Problem: determine the pressure that gives LiGa2Pd (Heusler) a lattice parameter a of 5.9369 Å ± 0.0100 Å. Method: PBEsol, as run in SIESTA. Only the settings 0, 5, 10 and 15 GPa can be computed.

Starting at 0 GPa, the calculation gives 6.1140 Å.

The value so far is too high. Since pressure usually shortens the lattice parameters, the next setting is 10 GPa, which gives 5.9434 Å. Since this value is within the tolerance, no further run is needed. In total, the search took two runs.